### Screening crystals that contain selenium by density

Goal: find which of 14 crystals that contain selenium has a density of 5.024 g/cm³, within 0.100 g/cm³. We calculate the density one candidate at a time with AM05 in VASP.

The candidates with their known mean atomic mass:

| candidate | structure | mean atomic mass (u) |
|---|---|---|
| Cd3Se2S | P3m1 | 87.87 |
| HgPb2Se3 | P-3m1 | 141.98 |
| Ta3VSe10 | Amm2 | 98.82 |
| GeSb2Te2Se2 | I-4m2 | 104.18 |
| MgZnSe2 | R-3m | 61.91 |
| YSe | rock salt | 83.94 |
| Na2LiCuSe2 | P-6m2 | 45.73 |
| Cu3AsSe2S2 | Cmm2 | 60.95 |
| InTlSeS | R3m | 107.56 |
| NbPSe4 | Cmmm | 73.29 |
| Pb3TeSeS | P3m1 | 143.37 |
| InAgGeSe4 | I-4 | 87.31 |
| SnPbSe2 | P4/mmm | 120.96 |
| VCu3SeS3 | R3m | 52.09 |

Earlier results for crystals that contain selenium show that those with a higher mean atomic mass mostly have a higher density, which helps pick the next candidate. We started with InAgGeSe4. Its density comes out at 5.535 g/cm³. The last result is above the target, so the search moves to a lower mean atomic mass. NbPSe4, with 73.29 u, gives 5.388 g/cm³. Too high, so we chose MgZnSe2, with a lower mean atomic mass of 61.91 u. It gives 5.305 g/cm³. Since the value exceeds the target, the next candidate is VCu3SeS3, whose mean atomic mass is lower at 52.09 u. Its result is 4.412 g/cm³. From a straight line through the last two results, we'd want a mean atomic mass near 58.82 u. Cu3AsSe2S2 comes nearest (60.95 u) and gives 5.187 g/cm³. After five runs, the search ends without a suitable crystal. By the guiding rule and what we've computed, its mean atomic mass should lie between 52.09 u and 60.95 u. No untried candidate does. The best we got was 5.187 g/cm³, for Cu3AsSe2S2.